Screening crystals that contain oxygen by band gap

Which of these 15 crystals that contain oxygen reaches a band gap of 3.08 eV, to within 0.10 eV? To find out, we run AM05 calculations in VASP, one crystal after another. The geometries going into these calculations come from a prior relaxation with PBEsol.

To guide the choice, here is the known mean atomic mass of each candidate.

\begin{tabular}{lrr}
\hline
candidate & structure & mean atomic mass (u) \\
\hline
BaPdO2 & P4/mmm & 68.94 \\
ZnSiO3 & C2/m & 28.29 \\
TiSiO4 & I4\_1md & 23.32 \\
AlGaIn2O6 & R3 & 42.23 \\
NaAuRe2O8 & I-4 & 60.03 \\
In2O3 & C2/m & 55.53 \\
ZnN2O6 & Pa-3 & 21.04 \\
KScSn2O6 & P4/mmm & 41.75 \\
ZnCoO2 & P-4m2 & 39.08 \\
HfSiGeSnO8 & Pmmm & 43.83 \\
La2HfCoO6 & P4/mmm & 61.12 \\
HfNbPb2O6 & P4/mmm & 78.18 \\
GeO2 & P6\_422 & 34.88 \\
AlGaIn2O6 & Cm & 42.23 \\
AlAsN2O & Cc & 29.18 \\
\hline
\end{tabular}

The search draws on a trend seen in earlier results for crystals that contain oxygen: a higher mean atomic mass mostly comes with a smaller band gap.

The first candidate is NaAuRe2O8, and its band gap comes out at 1.24 eV. Since we fell short, the next choice is GeO2, with a lower mean atomic mass of 34.88 u. Its result is 3.05 eV. Since the value is within the tolerance, this is the crystal the search was meant to find.